The aim of this search is the biaxial strain in the (0001) plane that brings the mean nearest-neighbour distance of TaV2MoP4 (P-6m2) to 2.411 Å within 0.001 Å. All runs use PBE in VASP 6.6.1. My runs are restricted to -3, -2, -1 and 0 %.

My first calculation was at 0 %. The result is 2.427 Å. The value so far was too high. Since stretching a crystal usually moves its atoms apart, I moved to -2 %, on the side this points to, and obtained 2.413 Å. I kept going in the same direction, to -3 %, since the last step was not large enough. This gave 2.407 Å. No setting meets the tolerance. The target of 2.411 Å lies between the results for -3 % and -2 %, which are neighbours among the available settings, but neither result is close enough. The closer of the two is -2 %, at 2.413 Å. A straight line between the two results reaches the target at about -2.3 %.